The task was to find a crystal with an effective hole mass of 2.6 mₑ, within 0.1 mₑ, among 8 crystals that contain magnesium. Calculations used rSCAN in VASP, one crystal after another. A prior relaxation with PBE supplied the crystal structures. We started from earlier results. The table gives the band gap for each candidate.

```
candidate,band gap (eV)
Mg2GeSnO6 (R3),3.6
Mg2Zn3CdO6 (P3m1),1.7
MgCdSeS (P3m1),1.8
MgCd4O5 (R3m),0.3
MgGeSeS (R3m),1.1
MgPbSeS (R3m),1.1
Mg3ZnO4 (Imm2),3.0
NaMgVO4 (Cmcm),3.8
```

Earlier results for crystals that contain magnesium showed a pattern. Those with a larger band gap mostly had a larger effective hole mass. This guided the choice.

1. We started with MgPbSeS. It gave 0.3 mₑ.
2. Too low. The next candidate needed a larger band gap. Mg2GeSnO6 had 3.6 eV and gave 1.9 mₑ.
3. Below the target. A crystal with a larger band gap was needed. We took NaMgVO4 (3.8 eV), which gave 2.6 mₑ.

That was within the tolerance, so this crystal was the one sought. No more crystals were tried.